## Search over pressure for a target change in volume per atom in ReWO6 (P4/mmm)

For ReWO6 (P4/mmm), the goal is a change in volume per atom of −0.964 % within 0.100 %, and the pressure that gives it is sought through vdW-DF-cx calculations in SIESTA. Only the settings 2.5, 5, 7.5 and 10 GPa were available for the runs.

A first run is made at 10 GPa and gives −3.535 %.

Starting at the edge of the range produced a result that was too low. The search therefore continues on the one remaining side with 7.5 GPa, for which the calculation gives −2.715 %.

Drawing a straight line through the last two results puts the target at about 2.2 GPa. Of the available settings, 2.5 GPa is nearest, and it gives −0.949 %.

Here the target of −0.964 % is met within the tolerance, after three runs in total.

The complete set of runs, in the order in which they were made, is given in the table below.

| pressure (GPa) | change in volume (%) |
|---|---|
| 10 | −3.535 |
| 7.5 | −2.715 |
| 2.5 | −0.949 |